For NaLiNb2O6 (R3), we look for the strain along [0001] under uniaxial stress at which the transverse strain equals 0.84 % within a tolerance of 0.08 %. The answer is found by running SevenNet-0 calculations in SevenNet 0.13.0 at several settings. Calculations in this data set can be run only at -3, -1.5, +1.5 and +3 %, and no intermediate settings are available.

The search begins at +3 %, where the result is -0.77 %. The value so far was too low, and since a crystal that is stretched in one direction usually shrinks across it, the search moved to +1.5 %, which gave -0.39 %.

A straight line through the last two runs reaches the target at about -3.4 %. The nearest available setting is -3 %, and the run there gives 0.82 %. This is within the tolerance of the target, so the search ended here after three runs.